# Searching sheets that contain sulfur for a target electron affinity

I searched 9 sheets that contain sulfur for an electron affinity of 4.8 eV, allowing 0.1 eV either way, calculating one candidate at a time with r2SCAN+rVV10 in the unnamed code.

From earlier calculations I already have the band gap of every candidate. They are listed here:

```
candidate           form  band gap (eV)
SnS2            2 layers            1.9
Hf4PtSe2S8  single layer            1.2
Pt2Sn3S10       2 layers            1.7
HgSO4       single layer            2.8
MoS2        single layer            1.8
ZrTiSnS6    single layer            1.1
HfS2            2 layers            1.6
Li3Ga2FeS6  single layer            1.0
In2SeS          2 layers            1.7
```

For sheets that contain sulfur, the earlier data suggest a pattern: the band gap and the electron affinity mostly move in opposite directions. So when I needed a smaller electron affinity, I looked at candidates with a larger band gap.

I calculated HfS2 first. The result was 5.1 eV. The result was above the target, so the next run was SnS2, with its larger band gap of 1.9 eV. It gave 5.2 eV. Here SnS2 went the wrong way, contrary to the rule of thumb. Clearly more than the band gap matters, and I went on from there. To bring the value down, I turned to a crystal with a larger band gap. That was HgSO4, at 2.8 eV, which gave 4.8 eV. That matches the target of 4.8 eV within the tolerance, which makes this crystal the one sought. The search took three runs.